Using w2dynamics 1.1.5 on the bands of Quantum ESPRESSO 7.5 with PBEsol+DMFT, the maximum instantaneous d-shell moment is calculated for candidates from 12 crystals that contain nitrogen, one at a time, until one reaches 1.709 μB within 0.010 μB. The geometries used here are not relaxed with the same method as the properties. They come from an earlier relaxation with r2SCAN. DMFT describes the paramagnet at 600 K.

Earlier calculations give the following values of maximum lasting d-shell moment for the candidates.

```
candidate,structure,max. lasting moment of a d shell (μB)
Nb4CN2,I-4m2,0.11
Mg2CrMoN4,P-6m2,0.15
Mg2CrMoN4,P-3m1,0.17
TiV3N4,Pm-3m,0.62
WMoN2,Pmm2,0.08
Nb2WCN2,Amm2,0.00
Mo3N,P6_322,0.08
Cr2AlN,P6_3/mmc,1.80
ZrW2MoN2,Amm2,0.10
Ta2NbVN4,Pmm2,0.08
Nb2CrMoN2,P4mm,0.12
TiAlN2,P4/mmm,0.12
```

Among crystals that contain nitrogen, a larger maximum lasting d-shell moment has mostly gone with a larger maximum instantaneous d-shell moment in earlier results. This trend is used to choose which candidate to try.

Starting with Mg2CrMoN4 (P-3m1) gives a maximum instantaneous d-shell moment of 1.872 μB.

Since the result is above the target, Nb2WCN2 is chosen next for its smaller maximum lasting d-shell moment of 0.00 μB. Its result is 1.601 μB.

With the value below the target, a candidate with a larger maximum lasting d-shell moment is needed, and Mg2CrMoN4 (P-6m2) (0.15 μB) gives 1.873 μB.

This is too high, so a crystal with a smaller maximum lasting d-shell moment comes next: WMoN2, whose maximum lasting d-shell moment is 0.08 μB. It gives 1.705 μB.

This crystal is therefore the one being looked for.